**Search over biaxial strain in the (001) plane for a chosen minimum direct gap of NaZnF3 (Pnma)**

Question: at which biaxial strain in the (001) plane does the minimum direct gap of NaZnF3 (Pnma) reach 4.657 eV, within 0.007 eV? I answer it with r2SCAN calculations in VASP 6.6.1. The settings available to me are -3, -1.5, 0, +1.5 and +3 %, and no others.

I start at −3 %, which gives 4.674 eV. The first run already sat at an end of the available settings and gave a value that is too high. Only one direction is left to try. I took 0 %, which gives 4.612 eV. From a straight line through the last two runs the target should lie at about −2.2 %. At −1.5 %, the closest I can use, I get 4.657 eV. Close enough to 4.657 eV. I stop the search after three runs.